## Locating a required volume per atom among crystals of space group Cm

Which of these 12 crystals of space group Cm reaches a volume per atom of 20.04 Å³, within 0.80 Å³? Candidates are calculated singly with r2SCAN in VASP 6.6.1.

The candidates, with their known mean atomic mass:

```
candidate    mean atomic mass (u)
VWN                          82.9
GaAl3N4                      25.8
WMo2C3                       68.6
Au4AsP5                     101.8
MgZr2ZnO6                    36.8
MgCd4HgS6                    72.2
CdPb3Te2Se2                 143.4
TaNb2CN2                     67.8
LaAl2GaSb4                   93.7
HgZnTe2                     130.3
Hf2TaNbWC5                   87.5
Al2PN                        24.7
```

Earlier results for crystals of space group Cm show that a higher mean atomic mass mostly goes with a larger volume per atom. This guides the choice.

1. Candidate 1 is VWN, which gives 11.41 Å³.
2. This is too low, so a crystal with a higher mean atomic mass comes next: HgZnTe2, with a mean atomic mass of 130.3 u. It gives 31.82 Å³.
3. The last two results, on a straight line, meet the target at a mean atomic mass of about 102.9 u. Nearest among those left: Au4AsP5, 101.8 u, giving 19.62 Å³.

Its value matches 20.04 Å³ within the tolerance, so this is the crystal looked for.